Here we search for the pressure that brings the density of TaVSe5 (I4mm) to 3.996 g/cm³, to within 0.010 g/cm³. Each trial is a calculation with PBE in the unnamed plane-wave code. Only 0, 0.5, 1 and 2 GPa are available as settings for the runs, and any answer must be chosen from among them.

We begin with a first run at 0 GPa, which gives 3.939 g/cm³.

Because the current value is too low, we need to push it the other way. Here a basic physical fact helps: pressure raises the density. Following it, we choose 1 GPa and obtain 4.058 g/cm³.

A straight line through the last two runs reaches the target at about 0.48 GPa. The nearest setting available is 0.5 GPa, and it gives 3.995 g/cm³.

The result lies within the tolerance, which means the search is finished. Reaching 3.996 g/cm³ took three runs.